Among 16 crystals that contain niobium, we look for one with a longitudinal speed of sound of 5.411 km/s within 0.100 km/s, calculating the longitudinal speed of sound with PET-OMAD-S in UPET 0.3.1 for one candidate at a time.

The table below lists the known mean atomic mass of every candidate.

| candidate | structure | mean atomic mass (u) |
|---|---|---|
| ZrNb2 | Fmmm | 92.35 |
| Ti3NbGe2 | I4mm | 63.63 |
| Nb2VCN2 | P3m1 | 46.13 |
| TaNb2N3 | R32 | 68.13 |
| TiNbMo2 | Heusler | 83.17 |
| TiNbMo2 | Cmmm | 83.17 |
| Nb2C | P-3m1 | 65.94 |
| Ti3Nb3Si4 | Amm2 | 53.47 |
| ZrHf2NbN4 | Cmmm | 74.64 |
| TaNbWC3 | I4mm | 82.29 |
| Ta2NbC3 | Immm | 81.81 |
| TaNbSi2 | R-3m | 82.51 |
| TaNb3Sb4 | Pmm2 | 118.34 |
| NbWMo2 | F-43m | 117.16 |
| Zr2Nb4C3 | P-3m1 | 65.57 |
| Ta2NbW2C5 | C2/m | 88.25 |

Among crystals that contain niobium, a higher mean atomic mass mostly goes with a lower longitudinal speed of sound, according to earlier results. The search uses this to pick the next candidate.

The first candidate is TaNb3Sb4, and its longitudinal speed of sound comes out as 4.829 km/s. This is too low, so we turn to a crystal with a lower mean atomic mass: NbWMo2, with 117.16 u, which gives 5.399 km/s. With this value within the tolerance, the search has found its crystal after two runs.